### Looking for the biaxial strain in the (010) plane that gives Al2GaInO6 (Cm) the wanted mean nearest-neighbour distance

We want the mean nearest-neighbour distance of Al2GaInO6 (Cm) at 1.8303 Å, within 0.0020 Å, and need the biaxial strain in the (010) plane that gets us there. Method: PBEsol, program: VASP 6.6.1. The available settings are limited to -3, -1.5, 0, +1.5 and +3 %, and the answer must be sought among these.

Starting point +3 %, result 1.8730 Å.

With the value too high and knowing that stretching a crystal usually moves its atoms apart, we step over to +1.5 %. That run gives 1.8622 Å.

From a straight line through the two latest results, the target should be near −2.9 %. At −3 %, the closest option, the result is 1.8296 Å.

That matches 1.8303 Å within the tolerance. Search finished.